Among 10 crystals of four elements, one with a formation energy within 0.080 eV/atom of -2.598 eV/atom is sought. Calculations are performed with PBE in Quantum ESPRESSO for a single candidate at a time.

Known values of the mean atomic mass are listed for each candidate in the table below.

<table>
<tr><th>candidate</th><th>structure</th><th>mean atomic mass (u)</th></tr>
<tr><td>NaTi2BiO6</td><td>R3</td><td>42.4</td></tr>
<tr><td>Li2Mn3NiO8</td><td>R-3m</td><td>26.1</td></tr>
<tr><td>MnFeAgO4</td><td>Imma</td><td>40.4</td></tr>
<tr><td>RbTiCuN2</td><td>P-4m2</td><td>45.0</td></tr>
<tr><td>Ta3VMoC5</td><td>R3m</td><td>75.0</td></tr>
<tr><td>BaNi2AsP</td><td>Cmme</td><td>72.1</td></tr>
<tr><td>NaLiTi4O8</td><td>F-43m</td><td>25.0</td></tr>
<tr><td>Zr2WMoSi8</td><td>C222</td><td>57.2</td></tr>
<tr><td>NbRuPb2O6</td><td>P4/mcc</td><td>70.4</td></tr>
<tr><td>Li4ZrPbO6</td><td>C2</td><td>35.2</td></tr>
</table>

The choice of candidates is guided by earlier results for crystals of four elements, in which a higher mean atomic mass mostly accompanies a higher formation energy.

The first calculation, for Zr2WMoSi8, gives -0.419 eV/atom.

The value is above the target. A lower mean atomic mass is therefore sought, and NaLiTi4O8 (25.0 u) is calculated next, giving -2.799 eV/atom.

A linear estimate from the last two results places the target near a mean atomic mass of 27.7 u. The nearest remaining candidate is Li2Mn3NiO8, with 26.1 u, which yields -1.696 eV/atom.

On the basis of the results so far and the rule that guided the search, the wanted crystal should have a mean atomic mass between 25.0 u and 26.1 u. None of the remaining untried candidates lies in that range, so the search ends here without a match. The closest result was that of NaLiTi4O8, with -2.799 eV/atom.